A crystal with a chosen volume per atom among crystals with the rock-salt structure that contain antimony

We search 15 crystals with the rock-salt structure that contain antimony for a volume per atom of 25.1 Å³, within 0.5 Å³, calculating one candidate at a time with r2SCAN in VASP.

Each candidate's mean atomic mass is already available, as listed here.

```
candidate  mean atomic mass (u)
GeSb                       97.2
NdSb                      133.0
LaSb                      130.3
BiSb                      165.4
GdSb                      139.5
NiSb                       90.2
TmSb                      145.3
SnSb                      120.2
AlSb                       74.4
GaSb                       95.7
CdSb                      117.1
TiSb                       84.8
PtSb                      158.4
InSb                      118.3
ZrSb                      106.5
```

Among crystals with the rock-salt structure that contain antimony, a higher mean atomic mass has mostly gone with a larger volume per atom in earlier results, and the search uses this. The calculation for LaSb, the first candidate, gives 35.3 Å³. Too high. The next candidate should have a lower mean atomic mass, so we take AlSb (74.4 u). Its result is 23.5 Å³. The last two results, joined by a straight line, reach the target at a mean atomic mass of about 82.0 u. Next comes TiSb, the closest left at 84.8 u, which gives 21.8 Å³. Against the rule of thumb, TiSb lies further from the target. Other factors than the mean atomic mass play a part, and we go on. Since the value falls short of the target, ZrSb follows, with a higher mean atomic mass of 106.5 u. It yields 25.0 Å³. Its value matches the target of 25.1 Å³ within the tolerance, so this is the crystal the search looked for.